Using SevenNet 0.13.0 with SevenNet-l3i5, the workflow calculates the change in volume per atom of 9 point defects in crystals that contain tellurium one by one until it finds a value of -0.89 %, within 0.07 %.

For each candidate, the distance to the site's neighbours is known from previous calculations. The values are as follows.

\begin{tabular}{lrrr}
\hline
candidate & crystal structure & defect & mean distance to neighbours (Å) \\
\hline
Mg3Te2Se & P6\_3mc & In-doped, cell of 36 atoms & 2.81 \\
ZnCdTe2 & P3m1 & 5.56\% As & 2.56 \\
NaBiTe2 & R3m & 12.5\% Mg & 2.85 \\
Zn3CdTeS3 & P3m1 & Se-doped, cell of 32 atoms & 2.50 \\
MgCd5Te3Se3 & P3m1 & As-doped, cell of 36 atoms & 2.59 \\
Cs3TeF & Pm-3m & As-doped, cell of 35 atoms & 4.24 \\
Cd6Te2Se3S & P3m1 & Br-doped, cell of 36 atoms & 2.92 \\
Fe2TeSe & P-6m2 & Cl-doped, cell of 32 atoms & 2.72 \\
PbTe & rock salt & Br-doped, cell of 32 atoms & 3.35 \\
\hline
\end{tabular}

In earlier results for point defects in crystals that contain tellurium, crystals whose distance to the site's neighbours is larger mostly have a change in volume per atom that is larger, which serves as a guide for the selection.

Starting the search, Cl-doped Fe2TeSe is calculated first and gives 0.77 %. This is too high, so the next candidate should have a smaller distance to the site's neighbours. The choice is Se-doped Zn3CdTeS3, whose distance to the site's neighbours is 2.50 Å, and it gives -1.65 %. Following a straight line through the previous two results, the target should lie at a distance to the site's neighbours near 2.57 Å. Of the crystals not yet calculated, ZnCdTe2 with 5.56% As (2.56 Å) is closest, giving -0.87 %. Since the result lies within the tolerance around the target of -0.89 %, this crystal is the one sought, and the search is complete.